Calculations with PBEsol in VASP are used to determine the biaxial strain in the (0001) plane at which the density of AlN (wurtzite) equals 3.25 g/cm³, within a tolerance of 0.01 g/cm³. The setup permits calculations at -0.75, 0, +0.75 and +1.5 %, and no other values can be chosen.

At +0.75 %, the calculation yields 3.22 g/cm³.

It is known that stretching a crystal usually lowers its density. With the present value too low, the search therefore continues with 0 %, and the result is 3.25 g/cm³.

This result lies within the tolerance of the target, and the search ends here.